The aim is to identify, among 10 crystals of four elements, one with a mean nearest-neighbour distance of 2.038 Å within 0.020 Å. The candidates are calculated one after the other with PW91 in VASP. The mean atomic mass of each candidate is already known and is listed in the table below.

| candidate | structure | mean atomic mass (u) |
|---|---|---|
| Y2TiSnO6 | R32 | 44.04 |
| TaPb2BiO6 | Fm-3m | 90.03 |
| MgZnSnO4 | Imma | 38.91 |
| ScNbFe2Mo2 | Imm2 | 73.58 |
| NbAlW3N5 | P3m1 | 74.14 |
| Al2GaSb2As | Imm2 | 73.69 |
| NbVBC | R3m | 41.67 |
| YScAl2N4 | Pmm2 | 30.48 |
| HfMoPC | P3m1 | 79.36 |
| LaLu2YO6 | P4/mmm | 67.38 |

The selection makes use of the observation, from earlier results for crystals of four elements, that a higher mean atomic mass is mostly accompanied by a larger mean nearest-neighbour distance.

The calculation is first performed for NbAlW3N5, yielding a mean nearest-neighbour distance of 2.169 Å.

To lower the result, a crystal with a lower mean atomic mass is required, and LaLu2YO6, with 67.38 u, is selected. It gives 2.267 Å.

The result obtained for LaLu2YO6 does not follow the expected trend and moves away from the target. Hence the mean atomic mass is not all that counts, and additional candidates are calculated. A crystal with a lower mean atomic mass is needed because the last value is too high. The choice falls on Y2TiSnO6 (mean atomic mass 44.04 u), which gives 2.045 Å.

Since this value lies within the tolerance, the crystal is identified as the one that was sought, three runs having been made in all.